The pressure at which HfTiPb2O6 (P4/mmm) reaches the target volume per atom

The aim is to find the pressure at which HfTiPb2O6 (P4/mmm) has a volume per atom of 13.152 Å³, to within 0.030 Å³. Each run uses r2SCAN in VASP. Calculations are available only at 0, 3, 6 and 9 GPa.

At 6 GPa, the starting point, the result is 12.750 Å³. So far the result is too low. It is known that pressure lowers the volume per atom. The search therefore moves to 3 GPa, which gives 12.938 Å³.

By a linear estimate from the two most recent runs, the target lies at about −0.4 GPa. At 0 GPa, the nearest available setting, the result is 13.141 Å³. With the target at 13.152 Å³, the result falls within the tolerance. The search therefore stops.